**Adjustment of thickness of a film with (110) faces to meet a band gap specification for CdSe (zinc blende)**

To find the thickness of a film with (110) faces that brings the band gap of CdSe (zinc blende) to 2.205 eV (within 0.020 eV), a series of HSE06@PBE calculations was run in GPAW 26.7.0. Prior to the calculations, each structure was relaxed with PBE. Runs are available only at 6.6, 8.8, 11 and 13.2 Å.

Starting at 11 Å yields 1.911 eV. Since the value is too low and the direction is not yet known, a second run was made at 13.2 Å. It gives 1.807 eV. Since the last step moved away from the target, the next run is at 8.8 Å, on the opposite side. Result: 2.062 eV. Right direction, but short of the target. Going on to 6.6 Å gives 2.201 eV. That is within tolerance of the target, so the search stops here.